### The surface energy of AlInCu2O4 (P-3m1) as a function of thickness of a film with (10-10) faces

The aim is to determine at which thickness of a film with (10-10) faces the surface energy of AlInCu2O4 (P-3m1) reaches 0.68 J/m², within 0.01 J/m². This is addressed with calculations at the r2SCAN level in VASP 6.6.1. Calculations are available only at 5.3, 8, 10.6 and 13.3 Å.

The search begins at 5.3 Å, where the result is 0.74 J/m². A value that is too high at the very edge of the range leaves only one direction open. Accordingly, 8 Å is tried next, with a result of 0.68 J/m². The value is thus close enough to the target of 0.68 J/m², and the search concludes.